I wanted to know at which pressure the volume per atom of CsKMgSe2 (P-4m2) reaches 29.7 Å³, within 0.2 Å³. I answered this with calculations using PBEsol in GPAW 26.7.0. The answer has to come from runs at 0, 1.5, 3 and 4.5 GPa, as I cannot run at any other setting.

The first run, at 0 GPa, gives 33.5 Å³. The current value is too high. From physics, pressure lowers the volume per atom. The next setting is therefore 1.5 GPa, and there the value is 31.7 Å³.

A straight line through the two latest runs points to about 3.2 GPa. The nearest available setting is 3 GPa, where I obtained 30.4 Å³. Drawing a straight line through the last two points puts the target at about 3.8 GPa. At 4.5 GPa, the closest available setting, the result is 29.3 Å³. No available setting meets the target. The results for the neighbouring settings 3 GPa and 4.5 GPa enclose 29.7 Å³, yet both fall outside the tolerance. I list 4.5 GPa as the closest, with 29.3 Å³, and linear interpolation between the two gives about 4.0 GPa.